**Finding the biaxial strain in the (0001) plane that gives Al3Ga2BN6 (P31m) its wanted strain normal to the plane**

This search asks at which biaxial strain in the (0001) plane Al3Ga2BN6 (P31m) reaches a strain normal to the plane of 0.489 %, within 0.100 %. UPET with PET-OMAD-S supplies the values. Only the settings -2, -1, +1 and +2 % are available for a run, and the search stays within them.

The search begins at −2 %, which gives 0.959 %. At this point the value is too high. The next run uses +1 %, because a crystal that is stretched in a plane usually gets thinner across it, and it gives −0.507 %. The last two runs, joined by a straight line, point to about −1.0 %. At −1 %, the nearest available setting, we find 0.482 %. The search ends here, since the result matches 0.489 % within the tolerance.